**Finding the biaxial strain in the (001) plane that gives ScInN2 (P-4m2) a target strain normal to the plane**

Which biaxial strain in the (001) plane brings the strain normal to the plane of ScInN2 (P-4m2) to -1.1 %, within 0.1 %? The answer is sought with PBE in VASP. Calculations are available only at the following settings: -1, -0.5, +0.5 and +1 %.

We start at -1 % and obtain 1.4 %. The value so far is too high. Since a crystal that is stretched in a plane usually gets thinner across it, the next run moves to -0.5 %, which gives 0.7 %.

The linear estimate from the last two runs is about +0.79 %. We take +1 %, the nearest setting available, and obtain -1.4 %. The runs at -0.5 % and +1 % lie on either side of the target. At +0.5 %, in between, we obtain -0.7 %. The search ends without a match. Settings +0.5 % and +1 % are neighbours, and their results enclose the target of -1.1 %, yet both miss the tolerance. Closest is +1 % at -1.4 %. Linear interpolation places the target near +0.79 %.